At which biaxial strain in the (100) plane does the in-plane stress of SnO2 (rutile) reach 7.8 GPa, within 0.8 GPa? Calculations with r2SCAN in the unnamed plane-wave code are used to answer this question. Calculations are available only at the following settings: -3, -1.5, +1.5 and +3 %.

The first run, at -1.5 %, gives -4.3 GPa. It is well established that more stretching needs more tensile stress. As the current result was too low, the setting +3 % was the sensible next choice, and it returned 8.2 GPa. With 8.2 GPa at +3 %, the target of 7.8 GPa is reached, and two runs have been made in total.